Selecting from crystals that contain oxygen by elastic constant C11

Which of 16 crystals that contain oxygen has an elastic constant C11 of 52.1 GPa, within 10.0 GPa? The elastic constant C11 is calculated with MACE-MPA-0 in MACE 0.3.16, one candidate at a time. The table lists the formation energy for each candidate, taken from earlier calculations.

```
candidate	structure	formation energy (eV/atom)
Ba3ZnP2O	P4/mmm	-1.275
SiO2	rutile	-2.776
Ba4BiPO	I4mm	-1.459
Y2SnPbO6	R-3	-2.528
Sc2CuAgO4	P-6m2	-2.461
Sr2HfSnO6	P4/m	-2.957
SnPbB2O6	R-3	-2.138
ZrNbO4	R-3m	-2.934
Ba2SrSn3O9	P-3m1	-2.331
Cs2Rb2Br2O	I4/mmm	-1.511
CaNbO3	cubic perovskite	-2.805
YbGdAl2O6	P-3m1	-3.079
Sr3Ga2O6	I4/mmm	-2.547
Li2NbCuO4	P-6m2	-1.791
Sr2HfTiO6	P4mm	-3.405
Ca3ZnO4	P-6m2	-2.594
```

Among crystals that contain oxygen, a higher formation energy mostly goes with a lower elastic constant C11, according to earlier results. The choice of candidate follows this.

First up is Ba2SrSn3O9, with a result of 245.9 GPa. Since the value is too high, Ba3ZnP2O follows, with its higher formation energy of -1.275 eV/atom. The result is 51.8 GPa. It is therefore the crystal that was sought, and no further candidates need checking.